The question addressed here is what biaxial strain in the (010) plane gives Cs2PdI2F4 (C2/m) a volume per atom of 33.263 Å³, to within 0.100 Å³. Each step is a calculation with PBE, carried out in VASP 6.6.1. The available settings are limited to -1.2, 0, +1.2 and +2.4 %.

Starting at +1.2 %, the value obtained is 32.539 Å³. The current value is too low, and stretching a crystal usually gives it more volume. The search therefore continued with +2.4 %, which produced 33.278 Å³. This is within the tolerance of the target, so the search ends here.